### Finding the biaxial strain in its plane that gives TaS2 (single layer) the minimum optical phonon frequency we want

At which biaxial strain in its plane does TaS2 (single layer) reach a minimum optical phonon frequency of 217.4 cm⁻¹, within 0.9 cm⁻¹? We answer that by running PBEsol calculations in SIESTA. The runs are limited to 0, +0.75, +1.5 and +3 %, with nothing in between.

Our first run is at 0 %, and it comes out at 219.4 cm⁻¹.

Here the first run already used the outermost setting and landed too high. With only one side left to try, we take +0.75 %, and the result is 215.1 cm⁻¹.

The target of 217.4 cm⁻¹ lies between the results for 0 % and +0.75 %, which are neighbouring settings, but neither one is within the tolerance. The closer of the two is 0 %, at 219.4 cm⁻¹. A straight line between the two results would hit the target at about +0.35 %.